The task is to locate the share of Pt replaced by Au at which SrPtAs (P6_3/mmc) reaches a density of 8.17 g/cm³, with a tolerance of 0.02 g/cm³. Calculations were done with MACE-MPA-0 in MACE. Runs are available only at 0, 25, 62.5, 75 and 100 %.

At 62.5 %, the starting point, the result is 8.01 g/cm³. That is too low, and one run does not show which way to go. A second run at 0 % gives 8.25 g/cm³.

From the last two points, a linear estimate places the target at about 21 %. The run at 25 %, the closest setting, returns 8.16 g/cm³. This lies within tolerance of the target of 8.17 g/cm³, and the search ends after three runs.